The question is at which biaxial strain in the (0001) plane the mean nearest-neighbour distance of TaNbN2 (P-6m2) reaches 2.2032 Å, within 0.0020 Å. Calculations with PET-MAD-S 1.6 in UPET 0.3.1 answer it. Runs are available only at -1.5, 0, +1.5 and +3 %.

The first setting is +1.5 %. It gives 2.2198 Å.

The last result was too high. The next setting was chosen on the side indicated by a known effect. That effect is that stretching a crystal usually moves its atoms apart. With 0 %, the value is 2.2038 Å.

This is within the tolerance of the target, so the search stops.